A volume per atom of 34.29 Å³, within 0.50 Å³, is sought among 11 crystals of space group I4/mmm, calculating the candidates one by one with SevenNet-0 in SevenNet 0.13.0.

The table gives the known mean atomic mass of each candidate.

```
candidate     mean atomic mass (u)
In2Au                          142
TiAl2Ni                         40
Ba2CuWO6                        62
Nb4CN2                          59
LuGa2Ni2C                       74
Nb2Mo3                          95
Sr2PbO4                         64
ZrHf3C2N2                       85
TlCu2Te2                       117
Sr2Ti2Sb2OF2                    63
La2Bi                          162
```

Since earlier results for crystals of space group I4/mmm mostly pair a higher mean atomic mass with a larger volume per atom, the search is steered accordingly.

For Nb2Mo3, the first candidate, the volume per atom comes out as 16.85 Å³. The result is too low, which points to a higher mean atomic mass. The next candidate is therefore La2Bi, with a mean atomic mass of 162 u, and it gives 34.46 Å³. With this value inside the tolerance, the search is complete after two runs.